## Searching crystals that contain fluorine for a target band gap

The aim is a band gap of 6.88 eV (within 0.20 eV) among 12 crystals that contain fluorine. r2SCAN+D4 calculations in the unnamed code treat one candidate at a time. Below, the candidates are listed with their known mean atomic mass.

| candidate | structure | mean atomic mass (u) |
|---|---|---|
| LaF3 | P6_3/mmc | 49.0 |
| KHF2 | I4/mcm | 19.5 |
| KF | rock salt | 29.0 |
| TlCdF3 | cubic perovskite | 74.8 |
| RbCdF3 | cubic perovskite | 51.0 |
| ScF3 | R-3c | 25.5 |
| SnF4 | I4/mmm | 38.9 |
| CuF2 | rutile | 33.8 |
| LiF | zinc blende | 13.0 |
| PbF2 | Pnma | 81.7 |
| InF3 | R-3c | 43.0 |
| TaF5 | C2/m | 46.0 |

For crystals that contain fluorine, earlier results show that a higher mean atomic mass mostly goes with a smaller band gap. This trend guides the choice of the next candidate.

1. Starting with ScF3 yields 7.30 eV.
2. A higher mean atomic mass is needed, and CuF2 (33.8 u) is calculated next, returning 0.00 eV.
3. A straight line through the last two results puts the target at a mean atomic mass of about 26.0 u. Closest among those left is KF (29.0 u), which gives 6.95 eV.

Since this agrees with the target of 6.88 eV, the search ends with this crystal.